## Looking among crystals that contain niobium for a set Young's modulus

The search covers 10 crystals that contain niobium, looking for a Young's modulus of 167.79 GPa give or take 9.00 GPa. Each candidate is calculated in turn, with PET-MAD-S 1.6 in UPET. Earlier calculations give the formation energy of each candidate, as listed below.

| candidate | structure | formation energy (eV/atom) |
|---|---|---|
| TiNb2MoN4 | P-6m2 | −1.1462 |
| TaNbC2 | Imm2 | −0.3274 |
| HfTiNbN3 | P3m1 | −1.6949 |
| Zr4HfTaNbN7 | Cm | −1.7071 |
| Ta3NbAs4P4 | Cm | −0.6306 |
| TaNbRe2 | P2/m | −0.1954 |
| Nb6InPb | Pm-3 | −0.0262 |
| ZrNbCN | P3m1 | −1.2374 |
| TiNbB2 | P4/mmm | −0.5347 |
| TiNb2C3 | P-3m1 | −0.8302 |

Earlier results for crystals that contain niobium show that those with a higher formation energy mostly have a lower Young's modulus. This guides the choice here, though the rule is drawn from crystals that contain niobium only.

The search starts with TiNb2C3, whose Young's modulus comes out at 399.24 GPa. Too high. The next candidate should have a higher formation energy, so Nb6InPb (−0.0262 eV/atom) is tried. It gives 138.03 GPa. Linear estimate from the last two results: a formation energy of about −0.1178 eV/atom. The closest remaining candidate is TaNbRe2, at −0.1954 eV/atom. It gives 207.89 GPa. The search has come to an end with no match for 167.79 GPa. Judging by the results and the rule behind the search, the formation energy ought to be between −0.1954 eV/atom and −0.0262 eV/atom. None of the untried candidates sits in that band. Of those tried, Nb6InPb was nearest, with 138.03 GPa.